Finding a crystal with a set effective hole mass among crystals that contain tellurium

The task was to find, among 12 crystals that contain tellurium, one whose effective hole mass was 0.95 mₑ within 0.03 mₑ. Candidates were calculated one at a time with LDA in FLEUR. All structures had first been relaxed with PBE+D3(BJ).

From earlier calculations, the candidates had the following values of band gap:

| candidate | structure | band gap (eV) |
|---|---|---|
| Na4SrTe2F2 | P4/mmm | 0.489 |
| Sc2Te2Se | R3m | 0.345 |
| Mo2TeSeS2 | R3m | 0.360 |
| Bi4TeSeS4 | Cm | 0.310 |
| WMoTe2Se2 | P-6m2 | 0.579 |
| MoTeSe | P-6m2 | 0.570 |
| LaBiTe2O | P4/nmm | 0.476 |
| MoTeSe | R3m | 0.532 |
| MoTeSe | P6_3mc | 0.525 |
| Bi4TeS5 | C2/m | 0.506 |
| Bi4TeSe2S3 | Cm | 0.361 |
| LaAlTe3 | P3m1 | 0.460 |

For crystals that contain tellurium, a larger band gap had mostly come with a larger effective hole mass in earlier results, so the search followed that trend.

For the first candidate, MoTeSe (P6_3mc), the effective hole mass came out as 1.07 mₑ. The value exceeded the target, so we moved to a smaller band gap and took Na4SrTe2F2 (0.489 eV), which gave 0.97 mₑ. This was the crystal being looked for, and the search ended there.